Among 11 crystals that contain cadmium, we look for an isotopically pure lattice thermal conductivity at 300 K of 1.8 W/(m K), allowing 0.3 W/(m K). Candidates are calculated one after another with r2SCAN in the unnamed plane-wave code.

We list the known mean atomic mass for each candidate here.

```
candidate    structure  mean atomic mass (u)
Zn2CdHgTe4         R3m                 119.3
Zn5Cd2S7           R3m                  55.4
Zn5Cd2Se7          R3m                  78.9
CdPbAs2          I-42d                 117.4
Cd4SeS3           Pmm2                  78.1
Zn3Cd3Se2S4       P3m1                  68.3
CdZnS2            P3m1                  60.5
Mg2ZnCdSe4        P3m1                  67.8
HgCdTe2         Pmc2_1                 142.1
HgCdTe2           P3m1                 142.1
Zn5Cd2Te7          R3m                 103.2
```

For crystals that contain cadmium, earlier results suggest that the isotopically pure lattice thermal conductivity at 300 K is mostly lower where the mean atomic mass is higher, and the search follows this trend. Cd4SeS3 comes first, and its isotopically pure lattice thermal conductivity at 300 K is 9.4 W/(m K). The value is above the target. The next candidate should have a higher mean atomic mass. HgCdTe2 (Pmc2_1) has 142.1 u, and it gives 1.0 W/(m K). The value is too low, and Zn2CdHgTe4, having a lower mean atomic mass of 119.3 u, is therefore examined. It gives 1.8 W/(m K). With this result the crystal meets the target of 1.8 W/(m K), and we stop after three runs.